# Matching a wanted Fermi velocity among crystals of space group Pmmm

The task: find among 10 crystals of space group Pmmm one whose Fermi velocity is 3.71 ×10⁵ m/s, within 0.04 ×10⁵ m/s. I worked through the candidates one at a time with PBE in VASP. I started from earlier calculations, which provide the volume per atom of every candidate, as listed below.

```
candidate	volume per atom (Å³)
ZrTiH2	11.6
NiAgW2	15.1
FeCoPt2	13.8
CoNiRu2	12.3
MnCuPd2	14.3
Fe2CoPt	12.8
CaCuTeO	23.2
LiMnFeNi	12.2
NiPdW2	14.5
CaPdSO	17.8
```

For crystals of space group Pmmm, earlier results show a clear tendency: a larger volume per atom mostly comes with a higher Fermi velocity. I let this guide the choice.

The first candidate is NiAgW2, and its Fermi velocity comes out as 3.64 ×10⁵ m/s. Since the value is too low, I chose CaPdSO, with a volume per atom of 17.8 Å³, which is larger. The result is 2.86 ×10⁵ m/s. Against the rule of thumb, the result for CaPdSO drifted away from the target. The volume per atom alone does not decide, and I went on. Falling short of the target, I turned to a crystal with a larger volume per atom, CaCuTeO at 23.2 Å³. It gives 3.71 ×10⁵ m/s. That meets the target of 3.71 ×10⁵ m/s, so this crystal is the one.